Screening crystals that contain silicon by volume per atom

Problem: which of 10 crystals that contain silicon has a volume per atom of 13.840 Å³, within 0.300 Å³? The volume per atom is calculated with PBE in CP2K 2026.2, one candidate at a time. The table below gives the known mean atomic mass of each candidate.

| candidate | structure | mean atomic mass (u) |
|---|---|---|
| NiRuSiGe | P1 | 65.12 |
| SiC5 | P3m1 | 14.69 |
| Ta4Si3Ge | Pmmm | 110.09 |
| Ni3Pt3SiGe2 | Pm | 103.85 |
| FeCo2Si | Heusler | 50.45 |
| NiIrSi4 | R-3m | 60.54 |
| Cu2HgSiTe4 | I-42m | 108.27 |
| TiTaSi4 | F222 | 56.86 |
| ScSi | Cmcm | 36.52 |
| Si5GeC6 | P31m | 23.76 |

Within crystals that contain silicon, earlier results show that candidates with a higher mean atomic mass mostly have a larger volume per atom. The next candidate is chosen accordingly.

The first candidate is SiC5. Its volume per atom comes out at 7.306 Å³. Too low. Next is a crystal with a higher mean atomic mass, namely FeCo2Si (50.45 u), which gives 11.168 Å³. The linear estimate from the last two results is a mean atomic mass of about 75.19 u. The closest remaining candidate is NiRuSiGe, at 65.12 u, which gives 13.167 Å³. To raise the result, Ni3Pt3SiGe2 is taken next, with a higher mean atomic mass of 103.85 u. It gives 13.924 Å³. The tolerance is met, and the search ends with this crystal.